Among 11 crystals that contain platinum, which one reaches a formation energy of -0.76 eV/atom, within 0.03 eV/atom? We calculate the formation energy with PBE in VASP 6.6.1, candidate by candidate. The volume per atom of every candidate is known from earlier calculations. Here they are.

| candidate | structure | volume per atom (Å³) |
|---|---|---|
| BaPt2Te3 | P4_12_12 | 33.62 |
| Nd6Mn4PdPt12 | I4/mmm | 19.97 |
| Pd3Pt5Si4Ge4 | Cm | 16.04 |
| CoNiCuPt | Pmmm | 12.54 |
| Pt2P | P4/nmm | 15.80 |
| Ti2CuPt | P4/mmm | 15.28 |
| Ga2Pt | I4/mcm | 17.01 |
| Ti2V2Pt4B7 | I4/mmm | 11.12 |
| Fe3Co2Pt | P-3m1 | 12.47 |
| AlPtMo6 | Pm-3 | 15.54 |
| Fe4CoNi2Pt | P4/mmm | 12.26 |

Among crystals that contain platinum, a larger volume per atom mostly goes with a lower formation energy. Earlier results show this. It guides which candidate to try next.

We calculate Fe3Co2Pt first. Its formation energy is -0.05 eV/atom. We are above the target. We pick a crystal with a larger volume per atom. That is BaPt2Te3, with 33.62 Å³, and it gives -0.78 eV/atom. The target was -0.76 eV/atom. This crystal meets it, so the search stops here.